A target net spin moment per atom among crystals of space group Cmmm that contain palladium

The task is to find which of 11 crystals of space group Cmmm that contain palladium has a net spin moment per atom of 1.85 μB, within 0.05 μB. The net spin moment per atom is calculated for one candidate at a time, with PBE in VASP 6.6.1. Earlier calculations provide the density of states near the Fermi level for each of the candidates, which we collect in the table below.

| candidate | DOS within 0.2 eV of the Fermi level (states/eV per atom) |
|---|---|
| Fe4Co3Pd | 0.99 |
| CoNi2Pd | 1.44 |
| Fe2CoPd | 0.89 |
| Fe3Pd | 0.82 |
| Co2PdPt | 1.19 |
| Fe7Pd | 0.92 |
| Fe3Co2Pd | 1.00 |
| CrNiPdPt | 1.21 |
| CoNiPd2 | 1.45 |
| FeCoPd2 | 0.95 |
| FeNiPdPt | 1.04 |

Earlier results for crystals of space group Cmmm that contain palladium show that those with a higher density of states near the Fermi level mostly have a smaller net spin moment per atom, and we use this to guide the choice of the next candidate.

The search starts with Fe3Pd, for which the result is 2.08 μB. Since the result is above the target, we turn to a crystal with a higher density of states near the Fermi level, namely Fe2CoPd (0.89 states/eV per atom). It gives 1.86 μB. This is the crystal we were looking for, so the search ends here after two runs.